The question addressed here is which of 12 crystals that contain arsenic reaches a density of 4.0 g/cm³, allowing a deviation of 0.1 g/cm³. Candidates were calculated singly with SevenNet-l3i5+D3(BJ) in SevenNet.

The following table gives the previously known mean atomic mass for every candidate.

```
candidate	structure	mean atomic mass (u)
As2Te2Se	R3m	97
MgSiAs2	I-42d	51
Ga5SbAs2P2	Imm2	68
AlAsO3	R3m	30
AlAsO4	P3_221	28
GaAlAs2	P3m1	62
Ga4SbAs3	Cm	78
GaInAsP	Pmm2	73
Ga5Sb3As2	R3m	86
Ga3In2SbAs4	R3m	86
Al4GaAs5	I-4	55
In7As3P3N	Imm2	81
```

In earlier results for crystals that contain arsenic, crystals with a higher mean atomic mass have mostly shown a higher density. This observation is used to choose among the candidates. A first calculation on Ga3In2SbAs4 yields 5.4 g/cm³. To lower the result, a candidate with a lower mean atomic mass is needed. MgSiAs2, at 51 u, gives 3.6 g/cm³. The last two results define a straight line. It reaches the target at a mean atomic mass of about 59 u. Among those left, GaAlAs2 is closest, at 62 u, and gives 4.5 g/cm³. Linear estimate from the last two results: a mean atomic mass of about 56 u. The closest remaining candidate is Al4GaAs5, at 55 u. It gives 4.0 g/cm³. This is the crystal that was looked for, and the search concludes after four runs.